Among 11 films with (001) faces, which one reaches an ionisation energy of 5.2 eV within 0.1 eV? The ionisation energy is calculated for a single candidate at a time, using PBE in VASP 6.6.1.

The following table summarises what earlier calculations tell us about the band gap of each candidate.

```
candidate	crystal structure	film	band gap (eV)
LaInO3(001)	Pnma	5.8 Å	2.311
MgTiN2(001)	Pnma	10.7 Å	1.223
Ge(001)	P4_32_12	7.1 Å, H-capped	1.429
Al2O3(001)	C2/m	5.5 Å	2.953
LaLuO3(001)	Pnma	8.7 Å	3.193
BaS(001)	rock salt	16.1 Å	2.132
HfGeO4(001)	I4_1/a	5.3 Å	3.216
Rb5H4Cl(001)	I4/mmm	6.2 Å	2.777
PbF2(001)	Pnma	7.8 Å	4.411
AlBiO3(001)	C2/m	13.5 Å	1.641
SnF2(001)	P4_12_12	6.3 Å	2.796
```

Previous results for films with (001) faces point to a simple trend, in which those with a larger band gap mostly also have a higher ionisation energy. The choice of candidates follows this trend.

The first candidate is LaInO3(001), and its ionisation energy comes out as 4.9 eV.

To bring the result up, we choose Rb5H4Cl(001), whose band gap is larger at 2.777 eV. The calculation gives 3.6 eV.

For Rb5H4Cl(001) the result moved the wrong way, against the rule of thumb, which shows that the band gap does not settle everything. The search continues. To bring the result up, we choose PbF2(001), whose band gap is larger at 4.411 eV. The calculation gives 6.6 eV.

The value is too high. LaLuO3(001) has a smaller band gap, namely 3.193 eV, so it comes next, giving 5.2 eV.

With this result inside the tolerance, the search has found its crystal after four runs.